Finding the pressure that gives ZrHfCl8 (P2) a target lattice parameter c

I look for the pressure at which the lattice parameter c of ZrHfCl8 (P2) comes to 6.003 Å, within 0.020 Å, using vdW-DF-cx in SIESTA 5.4.2. The available settings are 0, 2, 4 and 8 GPa, and I have no runs between them.

I start at 0 GPa, which gives 6.194 Å.

The last result was too high. Since pressure usually shortens the lattice parameters, the target lies toward 2 GPa, and that run gave 5.998 Å. That is close enough to the target of 6.003 Å, and the search ends here.